## Search over thickness of a film with (11-20) faces for a target mean nearest-neighbour distance in Zn2CdHgS4 (P3m1)

At which thickness of a film with (11-20) faces does Zn2CdHgS4 (P3m1) reach a mean nearest-neighbour distance of 2.3224 Å, to within 0.0020 Å? This is settled by PET-OMAD-S calculations run in UPET 0.3.1. Only 3.9, 5.9, 7.9 and 9.8 Å are available as settings for the runs.

The search starts at 9.8 Å, which gives 2.3388 Å. With the starting run at the edge of the range and its value too high, all remaining candidates lie on one side. Result for 5.9 Å: 2.3212 Å. This meets the tolerance. Search finished.